To find the strain along [001] under uniaxial stress at which Ti2Si3Ge (C222) had a density of 4.71 g/cm³, within 0.01 g/cm³, a series of PBE calculations was run in GPAW. Runs could be performed only at -1.2, 0, +1.2 and +2.4 %.

The search began at 0 %, which gave 4.76 g/cm³. The value so far was too high. Since stretching a crystal usually lowers its density, the next run used +1.2 %, which gave 4.71 g/cm³. This met the target within the tolerance, which concluded the search.